We determine the biaxial strain in the (0001) plane at which LaCo5 (P6/mmm) has a maximum atomic spin moment of 1.429 μB. The tolerance is 0.003 μB. Calculations use LDA as implemented in FLEUR. Structural relaxation preceded these calculations and used PBE. Calculations are available only at -2, -1, 0, +1 and +2 %.

We start at −2 %. This gives 1.420 μB. A value that is too low results from the first, extreme setting. Only the settings on one side stay in play. 0 % follows and gives 1.458 μB. The target lies between the results at −2 % and 0 %, so the next run is at −1 %, between the two. It gives 1.428 μB. The search is complete after three runs, as this result lies within the tolerance.